# Crystals that contain cobalt screened by formation energy

The aim was to find which of 11 crystals that contain cobalt had a formation energy of -0.54 eV/atom, within 0.02 eV/atom. The formation energy was calculated with PBEsol in VASP, one candidate at a time. The candidates and their known values of mean atomic mass were as follows.

| candidate | structure | mean atomic mass (u) |
|---|---|---|
| Mn2FeCoNi12 | Pmmm | 58 |
| CoNi2Cu | Pmm2 | 60 |
| CoNi2Cu2 | R3m | 61 |
| Co4Si3Ge | Pmc2_1 | 49 |
| Co3Rh | P-6m2 | 70 |
| Ti3Co2Cu2 | I4/mmm | 56 |
| Sr2CoCuO6 | P4/mmm | 39 |
| Co5Pd | Amm2 | 67 |
| Ti4Al3CoCu8 | P4/mmm | 52 |
| Co2Ni3Si10 | I4/mmm | 38 |
| FeCo2Au4 | R-3m | 137 |

Since earlier results for crystals that contain cobalt had mostly paired a higher mean atomic mass with a higher formation energy, this relation was used to pick the next candidate. The first candidate, Sr2CoCuO6, gave a formation energy of -1.64 eV/atom. The value lay below the target. Co3Rh, with a higher mean atomic mass of 70 u, was calculated next and gave 0.07 eV/atom. Since the value was above the target, the search moved to a lower mean atomic mass with Co4Si3Ge, at 49 u, which gave -0.53 eV/atom. This was the crystal that had been looked for, and the search ended.